Which of 12 crystals that contain phosphorus has a minimum direct gap of 1.8 eV, within 0.1 eV? The minimum direct gap is calculated with PBE in VASP 6.6.1, one candidate at a time. Before these calculations, the structures were relaxed with PBEsol.

The table below gives the known mean atomic mass of each candidate.

| candidate | structure | mean atomic mass (u) |
|---|---|---|
| GaInP2 | Pmn2_1 | 61.6 |
| PtP2 | Pa-3 | 85.7 |
| Ga3In2P5 | R3m | 59.4 |
| Ga6AsP5 | P3m1 | 54.0 |
| AlBP2 | P3m1 | 24.9 |
| Al5InP6 | Cm | 36.3 |
| Ga6PN5 | P31m | 43.3 |
| Rb5PI2 | P4/mmm | 89.0 |
| AlIn2Sb2P | Imm2 | 88.5 |
| Bi4PClO4 | C2/m | 96.6 |
| AlGa2In3As3P3 | Cm | 69.0 |
| Mg2P2O7 | C2/m | 20.2 |

Since earlier results for crystals that contain phosphorus show that those with a higher mean atomic mass mostly have a smaller minimum direct gap, the mean atomic mass of each candidate offered a guide to where its minimum direct gap would lie.

Starting with Mg2P2O7, the calculation gives 5.7 eV. The result lies above the target. The next candidate therefore has a higher mean atomic mass: Rb5PI2, at 89.0 u, which gives 0.8 eV. According to a straight line through the last two results, a mean atomic mass of about 75.0 u should meet the target. The closest of the remaining crystals is AlGa2In3As3P3, with 69.0 u, which gives 0.3 eV. Contrary to the rule of thumb, AlGa2In3As3P3 lies further from the target, which shows that the mean atomic mass alone does not decide the result. The search goes on. With the value too low, a candidate with a lower mean atomic mass follows. Ga6PN5, whose mean atomic mass is 43.3 u, gives 1.4 eV. The last two results, joined by a straight line, point to a mean atomic mass of about 34.0 u. Running Al5InP6 (36.3 u), the nearest remaining, gives 1.8 eV. The crystal therefore meets the condition, and no further candidates need to be checked.